In this example we search 8 crystals of space group I4/mmm that contain bismuth for one with a density of 6.652 g/cm³, within 0.060 g/cm³. Each candidate's density is calculated in turn with PBE in Quantum ESPRESSO 7.5. The following table gives the mean atomic mass of each candidate. These values are already known.

| candidate | mean atomic mass (u) |
|---|---|
| BaLaBi | 162 |
| RbLaBi | 144 |
| CsLaBi | 160 |
| NaLaBi | 124 |
| Bi2SeO2 | 106 |
| KLaBi | 129 |
| Si2Bi2O | 98 |
| K5Ca2Bi3 | 90 |

For crystals of space group I4/mmm that contain bismuth, earlier results suggest that the density is mostly higher where the mean atomic mass is higher. This is our guide in choosing the next candidate.

Our first calculation is for NaLaBi, and it gives 5.604 g/cm³. That falls short of the target, so we choose a candidate with a higher mean atomic mass, namely KLaBi at 129 u. The calculation gives 5.094 g/cm³. The result for KLaBi has moved away from the target, against the rule of thumb, so mean atomic mass is not all that counts. We carry on with the search. Since the value is too low, we look for a higher mean atomic mass. BaLaBi has 162 u, and its result is 6.648 g/cm³. This is within the tolerance, so this crystal is the one we were looking for.